Using PBE+D4 in CP2K 2026.2, we searched for the share of Ba replaced by Ca at which the formation energy of Ba3BiN (Pm-3m) equalled −0.8223 eV/atom within 0.0100 eV/atom. The available settings were 0, 33.3, 66.7 and 100 %, and no calculations were made between or beyond them.

The search started with a run at 100 %, which gave −1.0361 eV/atom. With the first run at the end of the available range and its result too low, every remaining candidate lay on one side. We took 33.3 % next and obtained −0.8234 eV/atom. With the result inside the tolerance around the target of −0.8223 eV/atom, the search finished after two runs.